The aim is to identify the biaxial strain in the (001) plane for which Si (Ia-3) exhibits a volume per atom of 18.27 Å³ within 0.05 Å³. The calculations employ SCC-DFTB as implemented in DFTB+ 25.1. Runs could be performed exclusively at -2, -1, 0, +1 and +2 %, and no intermediate settings were considered.

The search starts at +1 % and returns 18.79 Å³. The current value is too high. As stretching a crystal usually gives it more volume, the appropriate next setting is 0 %, for which the calculation returned 18.52 Å³. A linear estimate based on the last two runs places the target near -0.9 %. The closest available setting is -1 %, which yields 18.25 Å³. This value lies within the tolerance, and the search therefore ends after three runs.